Setting the biaxial strain in the (111) plane to obtain a given density for ZnSe (zinc blende)

Using PBE in VASP 6.6.1, we determine the biaxial strain in the (111) plane at which ZnSe (zinc blende) attains a density of 4.94 g/cm³, to within 0.01 g/cm³. We compute this quantity only at -1, 0, +1 and +2 %.

We start at 0 % and obtain 5.08 g/cm³. The value so far is too high. Since stretching a crystal usually lowers its density, the next run uses +2 %, which gives 4.94 g/cm³. This run satisfies the tolerance and completes the search.